# Picking a crystal by its maximum zone-centre phonon frequency without LO shift among crystals of space group Pmm2

We search 11 crystals of space group Pmm2 for a maximum zone-centre phonon frequency without LO shift of 800 cm⁻¹, within 20 cm⁻¹, calculating one candidate after another with PET-OMat-S in UPET 0.3.1. Here is the mean nearest-neighbour distance of each candidate, as found in earlier calculations.

```
candidate,mean nearest-neighbour distance (Å)
Mn4Fe3CoPt4,2.610
MnFeNi4Pt2,2.536
CoNi2Pd,2.513
Nb4Zn3In6Si3,2.771
TiSiSnC,2.147
AlGa3Sb3N,2.442
Cu2AgRh,2.643
KLaHf2O6,2.193
ZrTiMo2N4,2.159
VSiSnC,2.116
Ta3Nb3Sb2,2.729
```

Among crystals of space group Pmm2, a larger mean nearest-neighbour distance has mostly gone with a lower maximum zone-centre phonon frequency without LO shift in earlier results. That guides which candidate we try.

1. The first calculation, for Mn4Fe3CoPt4, gives a maximum zone-centre phonon frequency without LO shift of 255 cm⁻¹.
2. The result falls short, so we pick VSiSnC, whose mean nearest-neighbour distance is smaller at 2.116 Å. We get 798 cm⁻¹.

So VSiSnC does it: 798 cm⁻¹, reached in two runs.